### On the pressure at which ZnH6C2 (P2_1/c) attains a set change in volume per atom

Sought: the pressure at which the change in volume per atom of ZnH6C2 (P2_1/c) reaches −15.15 %, within 0.50 %. This is answered by calculations with rVV10 in VASP 6.6.1. Only the settings 1, 2, 3 and 4 GPa can be used for runs.

First, 2 GPa is tried, giving −11.96 %.
The value is too high, and the direction to go is not yet clear. A second run at 4 GPa gives −18.00 %.
A linear estimate from the last two runs puts the target near 3.1 GPa. The closest setting available is 3 GPa, which gives −15.31 %.
This is close enough to the target. The search was completed in three runs.